Target: volume per atom of SiO2 (P3_221) equal to 11.235 Å³, within 0.070 Å³. The pressure needed is found from r2SCAN calculations in the unnamed plane-wave code. Only the settings 0, 1.5, 3 and 6 GPa are available for calculation.

A first run at 0 GPa gives 12.606 Å³. Because pressure lowers the volume per atom, and the value obtained so far is too high, the search was moved to 1.5 GPa. This run gave 12.166 Å³. A straight line through the last two runs reaches the target at about 4.7 GPa. The nearest available setting, 6 GPa, gives 11.245 Å³. The result lies within the tolerance of the target, so the search was ended after three runs.